This section determines the share of Si replaced by Sn at which the density of Si3N4 (P6_3/m) reaches 3.22 g/cm³, within 0.10 g/cm³. The question is answered by calculations with PBEsol in VASP 6.6.1. Calculations can be performed only at the following settings: 0, 16.7, 50, 83.3 and 100 %.

The starting point is 50 %, which gives 4.95 g/cm³. As the value is too high and the direction of change is not yet known, a second run at 100 % is performed, with a result of 5.90 g/cm³. The last step went in the wrong direction. The next run is therefore made at 16.7 %, on the other side, and gives 3.88 g/cm³. The last step went in the right direction but not far enough. The next run is therefore made at 0 %, further along, and gives 3.18 g/cm³. The result is therefore close enough to the target of 3.22 g/cm³, and the search ends after four runs. The exact target of 3.22 g/cm³ would, according to interpolation between the runs, be attained at about 1.0 %.

The complete set of runs is given in the table below, in chronological order.

| share replaced (%) | density (g/cm³) |
|---|---|
| 50 | 4.95 |
| 100 | 5.90 |
| 16.7 | 3.88 |
| 0 | 3.18 |